Among 8 crystals of space group I4/mmm, we want one with a formation energy of -1.02 eV/atom, accepting a deviation of up to 0.03 eV/atom. The candidates are run one by one with N12 in VASP.

Earlier calculations already give the volume per atom for every candidate. These values are collected here.

| candidate | volume per atom (Å³) |
|---|---|
| As2SeO2 | 13.774 |
| Ta2Mo3 | 16.207 |
| InNi2Cu | 12.884 |
| W2Mo3 | 15.571 |
| Sb2SeO2 | 16.356 |
| Nb2Mo3 | 16.246 |
| Bi2SeO2 | 18.289 |
| Ni8W | 10.898 |

A useful guide comes from earlier results for crystals of space group I4/mmm: where the volume per atom is larger, the formation energy is mostly lower.

For the first candidate, Sb2SeO2, the result is -0.89 eV/atom. Since the value is too high, we picked Bi2SeO2, which has a larger volume per atom of 18.289 Å³. The result is -1.01 eV/atom. This crystal is the one we were looking for, so the search stops here.